# Screening crystals of space group P3m1 for a given minimum optical phonon frequency

Among 9 crystals of space group P3m1, I looked for one with a minimum optical phonon frequency of 42.2 cm⁻¹ (within 1.0 cm⁻¹), calculating candidates one by one with PET-MAD-S 1.6 in UPET 0.3.1. The mean nearest-neighbour distance of each candidate is known from earlier calculations and is listed below.

```
candidate    mean nearest-neighbour distance (Å)
CuAgIrRu                                  2.6444
In4SbAs2P                                 2.6337
Mg3ZnHg2Te6                               2.7727
MgZn2CdS4                                 2.3761
Ga3InSb2As2                               2.5624
Al2GaInN4                                 1.9319
Al6SbAs3P2                                2.4412
AlGa4InP6                                 2.3787
Cd4Te2SeS                                 2.6756
```

Earlier results for crystals of space group P3m1 show that those with a larger mean nearest-neighbour distance mostly have a lower minimum optical phonon frequency, and this is used to guide the choice of candidates.

The first candidate is In4SbAs2P, with a calculated minimum optical phonon frequency of 35.0 cm⁻¹.

Since the result is below the target, I chose a crystal with a smaller mean nearest-neighbour distance, namely Al6SbAs3P2 (2.4412 Å), which gave 43.0 cm⁻¹.

This crystal is accordingly the one that was being looked for, and no further candidates need to be examined.